Goal: find the thickness of a film with (010) faces at which the mean nearest-neighbour distance of TaNb2N3 (Amm2) reaches 2.140 Å, within 0.002 Å. Calculations with r2SCAN in the unnamed plane-wave code answer this. Runs are possible only at 4.4, 5.9, 7.4 and 8.9 Å.

Run one is at 4.4 Å and gives 2.109 Å. Result too low at the extreme setting used first. Only one side is left to try, starting with 5.9 Å: 2.113 Å. The step helped but fell short. Continuing to 7.4 Å gives 2.140 Å. Close enough to 2.140 Å, and the search stops here.